### Searching over the pressure for a wanted lattice parameter b of CdH6C2 (P2_1/c)

Here we search for the pressure that gives CdH6C2 (P2_1/c) a lattice parameter b of 7.485 Å, to within 0.020 Å. The calculations are done with r2SCAN+D4+SOC, using the unnamed plane-wave code. The settings available to us are limited to 0, 2, 4 and 6 GPa, so the search has to stay within these values.

As a starting point we choose 2 GPa, and the calculation gives 7.320 Å.

At this point the result is too low. Here a basic fact helps us: pressure usually shortens the lattice parameters. Following it, we choose 0 GPa for the next run and obtain 7.495 Å.

We have reached 7.485 Å within the tolerance, and the search ends here.